Locating the share of Hf replaced by Sn at which HfO2 (P4_2/nmc) reaches a target band gap

The question is which share of Hf replaced by Sn brings the band gap of HfO2 (P4_2/nmc) to 0.7 eV, within 0.2 eV. Calculations with BEEF-vdW in VASP answer it. The available settings are limited to 0, 25, 50, 75 and 100 %.

Starting at 75 %, the calculation gives 1.6 eV.

Too high. With one run the direction is unknown, so a second run is made at 100 %: 0.8 eV. This is within tolerance. The search ends.